Suppose we need a crystal with a band gap of 4.012 eV, within 0.200 eV, from a set of 13 crystals of space group C2. Calculations with LDA in VASP 6.6.1 are done for one candidate after another. The crystal structures had been relaxed beforehand with PBEsol. The candidates and their known mean atomic mass are these:

| candidate | mean atomic mass (u) |
|---|---|
| Si3CO8 | 19 |
| Si2CO6 | 18 |
| ScGaSi2O7 | 26 |
| Si2SnO6 | 30 |
| Hf2SnO6 | 64 |
| Si3GeO8 | 24 |
| TiVSi2Ge2 | 50 |
| ScInSi2O7 | 30 |
| TiNiSi2Ge2 | 51 |
| ScAlSi2O7 | 22 |
| NbNiSi2Ge2 | 59 |
| HfTiSi3Ge | 64 |
| HfZnSi2O7 | 37 |

In earlier results for crystals of space group C2, the mean atomic mass and the band gap mostly move in opposite directions, those with a higher mean atomic mass having a smaller band gap. We follow this trend in choosing. A first calculation for Si3GeO8 yields a band gap of 4.476 eV. The value lies above the target, so the next candidate should have a higher mean atomic mass. We choose ScGaSi2O7 (26 u) and obtain 4.100 eV. This crystal is the one we were looking for, found after two runs.